Biaxial strain in the (010) plane and the mean nearest-neighbour distance of InBr (Cmcm)

The task is to locate the biaxial strain in the (010) plane for which the mean nearest-neighbour distance of InBr (Cmcm) equals 3.00 Å, with a tolerance of 0.01 Å. All runs use PBEsol in GPAW. Calculations are available only at -4.5, -3, -1.5 and 0 %, so the question can be answered only for these settings.

Starting at 0 %, the calculation returns 2.98 Å. Because the opening run at the extreme end of the range already produced a value below the target, the search could move in one direction only. At -3 % the result was 3.03 Å.

The last two runs, joined by a straight line, point to roughly -1.2 %. Since -1.5 % is the nearest setting available, it is calculated next and gives 3.00 Å. That value is acceptable, and the search is complete.